Which of 13 crystals of space group Pm that contain oxygen has a Young's modulus of 77.2 GPa, within 5.0 GPa? Candidates are calculated one by one with MACE-MPA-0 in MACE. Formation energy of the candidates, from earlier calculations:

| candidate | formation energy (eV/atom) |
|---|---|
| CdGeH2O4 | -1.3974 |
| MgZnCu2O4 | -1.3318 |
| LuYAl2O6 | -3.3951 |
| Mg2Al2GaInO8 | -2.5785 |
| Be2AlGa3O8 | -2.4414 |
| Si2SnPbO8 | -1.9172 |
| Cd2SeSO8 | -1.2805 |
| ZrHfSiGeO8 | -2.8529 |
| Zn2Al2GaInO8 | -2.2195 |
| YGaH2O4 | -2.1812 |
| Li4Mg2SiGeO8 | -2.5238 |
| Ca4Se3SO12 | -2.0970 |
| Sc2Zn2AlGaO8 | -2.6783 |

Earlier results for crystals of space group Pm that contain oxygen show that a higher formation energy mostly comes with a lower Young's modulus. This guides the choice of candidate. First candidate: Cd2SeSO8. Young's modulus: 61.1 GPa. This lies below the target. A crystal with a lower formation energy is tried next: CdGeH2O4, at -1.3974 eV/atom. The result is 142.7 GPa. Result too high. Next candidate MgZnCu2O4, formation energy -1.3318 eV/atom, higher than before. Result 73.8 GPa. The result is close enough to 77.2 GPa, so this crystal is the one. Search finished.